We look for the biaxial strain in the (10-10) plane that gives HfWN2 (P-6m2) a volume per atom of 11.3 Å³, within 0.1 Å³. Each run is an r2SCAN calculation in the unnamed code. Runs were possible at a fixed set of settings only. These were -1, 0, +1 and +2 %.

A first calculation at 0 % gives 11.0 Å³. It is known that stretching a crystal usually gives it more volume. With the value too low, the search turns to +1 %. The result there is 11.1 Å³. The value moved toward the target but stopped short. The next run, at +2 %, gives 11.3 Å³. This is close enough to the target of 11.3 Å³. The search stops after three runs.